For LaNi2 (cubic Laves), we want the biaxial strain in the (001) plane that gives a density of 9.000 g/cm³ within 0.010 g/cm³. Calculations with PET-OMAD-S in UPET settle this. Runs are possible only at the following settings: -4.5, -3, -1.5 and 0 %.

Starting at -1.5 %, we get 9.075 g/cm³. The value so far is too high. Since stretching a crystal usually lowers its density, the next run uses 0 %, which gives 8.994 g/cm³. This result is close enough to 9.000 g/cm³, so we stop here. An interpolation between the runs puts the exact value of 9.000 g/cm³ at about -0.11 %.